Among 12 crystals of space group P-6m2, one is sought whose longitudinal speed of sound equals 4.55 km/s to within 0.10 km/s. Candidates are calculated one by one with SevenNet-l3i5 in SevenNet 0.13.0. The table lists the mean nearest-neighbour distance of each candidate, taken from earlier calculations.

```
candidate,mean nearest-neighbour distance (Å)
EuAl9CoPd,2.55
Sr2NiCuAs2,2.70
MgZrInC,2.51
Sr2NiCuP2,2.61
Y2AlGaO6,1.98
La2HSe2F,2.65
MgScInC,2.51
HfVN2,2.15
Sr2NiCuSb2,2.85
TiMo2C3,2.17
Y4SbAsS3,2.81
La2HSeSF,2.63
```

In earlier results for crystals of space group P-6m2, the mean nearest-neighbour distance and the longitudinal speed of sound mostly move in opposite directions: a larger mean nearest-neighbour distance comes with a lower longitudinal speed of sound. The search uses this.

Starting with Y4SbAsS3, the result is 4.35 km/s. The value lies below the target. Next comes Sr2NiCuAs2, which has a smaller mean nearest-neighbour distance, namely 2.70 Å, and gives 4.20 km/s. Sr2NiCuAs2 does not follow the expected trend, since its result lies further from the target. The mean nearest-neighbour distance is not the only influence. The search is continued. A value below the target calls for a smaller mean nearest-neighbour distance. The choice is La2HSeSF, whose mean nearest-neighbour distance is 2.63 Å, and its result is 4.69 km/s. The last two results, taken on a straight line, point to a mean nearest-neighbour distance near 2.65 Å. The next candidate is therefore La2HSe2F, at 2.65 Å, which gives 4.54 km/s. This is the crystal sought. The search ends after four runs.